The task is to find which of 8 crystals of space group Pm-3m that contain osmium has a density of 3.870 g/cm³, within 0.400 g/cm³. The density is calculated for one candidate at a time with PBE in VASP.

The mean atomic mass of each candidate, known beforehand, is given in the table below.

| candidate | mean atomic mass (u) |
|---|---|
| Os4C | 155 |
| Na3RuOs | 72 |
| NaOs3F | 123 |
| Os3C2 | 119 |
| Sr3CuOs | 103 |
| Os3H8 | 53 |
| Ba3PdOs | 142 |
| Os3ReTe | 177 |

For crystals of space group Pm-3m that contain osmium, previous results indicate that the density is mostly higher when the mean atomic mass is higher. This is used to order the candidates.

For Sr3CuOs, the first candidate, the calculation gave 4.886 g/cm³. The result exceeds the target. The next candidate is therefore Na3RuOs, whose mean atomic mass is lower at 72 u. Its result was 3.979 g/cm³. The result matches the target of 3.870 g/cm³, so this is the crystal that was looked for. The search took two runs.